The question here: at what biaxial strain in the (001) plane does the minimum direct gap of MgZnO2 (I-42d) reach 5.301 eV, within 0.006 eV? We answer it with DD-RSH-CAM calculations in VASP 6.6.1. The structures used here had already been relaxed with PBEsol. Keep in mind that the runs are limited to -0.75, 0, +0.75 and +1.5 %.

At 0 %, the first result is 5.357 eV.

That is too high, and one run cannot tell us which way to go, so we try -0.75 % next. It gives 5.389 eV.

The last two runs, joined by a straight line, point to roughly +1.31 %. We take +1.5 %, the nearest option, which gives 5.262 eV.

Going by a straight line through the two latest runs, the target sits at about +0.81 %. We run at +0.75 % and obtain 5.304 eV.

That is within the tolerance, so the search ends here after four runs.